Searching crystals of space group Pm-3 for a target lattice parameter a

The task is to find, among 13 crystals of space group Pm-3, one with a lattice parameter a of 5.248 Å, to within 0.020 Å. Each candidate needs its own PBE calculation in Quantum ESPRESSO.

Here is the known mean atomic mass of each candidate.

\begin{tabular}{lr}
\hline
candidate & mean atomic mass (u) \\
\hline
AlMo6Si & 78.85 \\
CaPt6PbO8 & 96.61 \\
PtIrMo6 & 120.38 \\
V6AlSb & 56.80 \\
Nb6AlIn & 87.40 \\
Nb6SiAs & 82.56 \\
Ta6AuSb & 175.55 \\
Ta6AlSb & 154.31 \\
V6SiAs & 51.08 \\
Nb6InSn & 98.87 \\
GaMo6Bi & 106.80 \\
V6FeNi & 52.52 \\
GaMo6P & 84.55 \\
\hline
\end{tabular}

Earlier results for crystals of space group Pm-3 show that a higher mean atomic mass mostly goes with a larger lattice parameter a. We use this to choose the next candidate.

1. For V6SiAs, the first candidate, you obtain 4.718 Å.
2. The value is too low. Next is PtIrMo6, whose mean atomic mass of 120.38 u is higher, and the result is 5.000 Å.
3. That is too low, so the next candidate has a higher mean atomic mass: Ta6AlSb, with 154.31 u. It gives 5.255 Å.

That matches the target of 5.248 Å, and the search ends after three runs.